TaVS5 (Pm): finding the pressure that gives the wanted volume per atom

Target: a volume per atom of 18.18 Å³ for TaVS5 (Pm), within 0.30 Å³. To get there, the pressure is changed and each run is calculated in Quantum ESPRESSO with PBEsol. We can set up runs at 0, 1.5, 3 and 6 GPa and at no other setting.

Starting at 0 GPa, the calculation gives 19.96 Å³. So far the value is too high. Known from physics: pressure lowers the volume per atom. Next run uses 1.5 GPa and gives 19.42 Å³.

On a linear estimate the target lies at about 4.9 GPa. The closest setting that can be run is 6 GPa: 17.52 Å³. Drawing a straight line through the two latest results points to roughly 4.4 GPa. At 3 GPa, the nearest setting, the value is 18.89 Å³. Neither 3 GPa nor 6 GPa comes within the tolerance, though 18.18 Å³ lies between their results and no setting lies between them. Nearest: 6 GPa, with 17.52 Å³. Drawing a straight line between the results gives about 4.6 GPa.